### Choosing among crystals of space group Fm-3m that contain oxygen to match a set density

The question here is which of 14 crystals of space group Fm-3m that contain oxygen has a density of 5.2 g/cm³, to within 0.1 g/cm³. We calculate the density for one candidate at a time with optB88-vdW in SIESTA 5.4.2.

Below, each candidate is listed with its known mean atomic mass.

```
candidate  mean atomic mass (u)
KLaTa2O6                     64
Sr2LaNbO6                    50
Ba2HfTiO6                    60
Ba2MgWO6                     58
BaSrZr2O6                    50
NbAlPb2O6                    63
Ba2ZrPbO6                    67
BaSrHf2O6                    68
TiMoPb2O6                    65
TiSnPb2O6                    68
Ba2HfPbO6                    76
Ba2ZrSnO6                    58
Ba2ZrTiO6                    51
Ba2TiSnO6                    54
```

For crystals of space group Fm-3m that contain oxygen, previous results suggest that the density is usually higher when the mean atomic mass is higher. This steers the search.

The search begins with Ba2ZrTiO6, giving 6.1 g/cm³. This is above the target, so we move to a crystal with a lower mean atomic mass, namely Sr2LaNbO6 (50 u), which gives 5.2 g/cm³. That makes this the crystal we were after, and the search is complete.